## The formation energy of crystals that contain zinc and a search for a target value

The task is to find, among 9 crystals that contain zinc, a crystal whose formation energy is -2.56 eV/atom to within 0.04 eV/atom. I run PBEsol calculations in the unnamed code for one candidate after another.

Earlier calculations give the mean nearest-neighbour distance of each candidate, listed in the table below.

| candidate | structure | mean nearest-neighbour distance (Å) |
|---|---|---|
| Zn3In2 | R-3m | 2.674 |
| MgZn3S4 | P-43m | 2.341 |
| Ba2ZnH6 | I4/mmm | 2.139 |
| ZnNiAg2 | P4/mmm | 2.715 |
| CaMg2ZnCd2Se6 | Cm | 2.556 |
| MgZn3In6Cd6 | P1 | 2.865 |
| ZnHg3Te2SeS | Cm | 2.565 |
| Sr2ZnWO6 | I4/m | 2.063 |
| ZnAu2SnSe4 | I-42m | 2.512 |

Earlier results on crystals that contain zinc link a larger mean nearest-neighbour distance to a higher formation energy in most cases, and I rely on that when picking candidates.

I begin the search with Zn3In2 and obtain a formation energy of 0.10 eV/atom. Too high, so the next candidate should have a smaller mean nearest-neighbour distance. I pick Sr2ZnWO6, with 2.063 Å, which gives -2.54 eV/atom. That matches the target of -2.56 eV/atom, and I stop after two runs.